**Setting the volume per atom of Cd2TeSe (R3m) through the biaxial strain in the (0001) plane**

Which biaxial strain in the (0001) plane brings the volume per atom of Cd2TeSe (R3m) to 32.28 Å³ within 0.08 Å³? PBE runs in the unnamed plane-wave code decide it. Runs are possible only at -2, -1, 0, +1 and +2 %.

Start at 0 %, giving 32.92 Å³.

The result so far is too high, and stretching a crystal usually gives it more volume. -1 % is therefore next and gives 32.52 Å³.

By a linear estimate the target lies at about -1.6 %. Next run at -2 %, the nearest setting: 32.12 Å³.

Between -2 % and -1 % the result crosses the target of 32.28 Å³, but both miss the tolerance, and there is no setting between them. Best result: 32.12 Å³, for -2 %. A straight line between the two reaches the target near -1.6 %.

Each run made so far appears below, in the order it was made.

```
strain (%)  volume per atom (Å³)
0                          32.92
-1                         32.52
-2                         32.12
```